### Biaxial strain in the (0001) plane as a means of setting the density of Cd2TeS (P3m1)

For Cd2TeS (P3m1), the biaxial strain in the (0001) plane is sought that yields a density of 5.31 g/cm³, with a tolerance of 0.02 g/cm³. Answers are obtained from Stillinger-Weber calculations carried out with LAMMPS 22 Jul 2025. Calculations could be carried out only at 0, +1.5, +3 and +4.5 %.

An initial calculation at +1.5 % yields 5.37 g/cm³. The value obtained so far is too high. Since stretching a crystal usually lowers its density, the next run used +3 %, which gave 5.26 g/cm³. With the target of 5.31 g/cm³ falling between the results for +1.5 % and +3 %, and no further setting available between them, the search ends without a result inside the tolerance. The nearest value, 5.26 g/cm³, is obtained for +3 %. By linear interpolation, the target would correspond to approximately +2.3 %.